The question was at which share of In replaced by Al the maximum zone-centre vibration frequency of GaIn2Sb2P (I-4m2) came to 376.21 cm⁻¹, within 0.80 cm⁻¹. This was answered by PET-MAD-S 1.6 calculations in UPET. We could run the calculations at 0, 25, 50, 75 and 100 %, and at no other settings.

The series began at 75 %, with a result of 374.71 cm⁻¹.

Too low. With only one point the direction was not known, so a second run followed at 100 %, giving 378.66 cm⁻¹.

The search ended without a match. The target, 376.21 cm⁻¹, lay between the results for 75 % and 100 %, two neighbouring settings, yet both missed it by more than the tolerance. 75 % came closest at 374.71 cm⁻¹. Linear interpolation put the target at roughly 84 %.